Problem: which of 11 crystals of three elements has an effective electron mass of 0.510 mₑ, within 0.020 mₑ? We calculate the effective electron mass one candidate at a time, with optB88-vdW in SIESTA. The table lists the minimum direct gap of each candidate. These values come from earlier calculations.

| candidate | structure | minimum direct gap (eV) |
|---|---|---|
| SbTeI | P2_1/c | 0.9 |
| WMo3S8 | P-6m2 | 1.5 |
| Ga6AsP5 | Cm | 1.1 |
| Mg7Se3S4 | R3m | 2.8 |
| Al4PN3 | Cm | 0.5 |
| MgSn3O4 | P4mm | 1.8 |
| AlIn3N4 | Cm | 0.3 |
| BaZrO3 | cubic perovskite | 3.4 |
| YGaN2 | R-3m | 1.6 |
| YAlN2 | P3m1 | 2.6 |
| GaInS2 | P-6m2 | 0.7 |

Earlier results give us a guide for crystals of three elements. The minimum direct gap and the effective electron mass mostly rise together in them. So a larger minimum direct gap points to a larger effective electron mass.

First we take Al4PN3. Its effective electron mass is 0.253 mₑ. We are below the target. We therefore move to a larger minimum direct gap. The candidate YGaN2 has 1.6 eV and gives 0.177 mₑ. For YGaN2, the value went the wrong way. So the minimum direct gap does not fully determine the outcome. The search goes on. We are below the target. We therefore move to a larger minimum direct gap. The candidate Mg7Se3S4 has 2.8 eV and gives 0.229 mₑ. This is too low. So we choose a crystal with a larger minimum direct gap: BaZrO3, with 3.4 eV. It gives 0.498 mₑ. That is close enough to 0.510 mₑ. This crystal is our answer.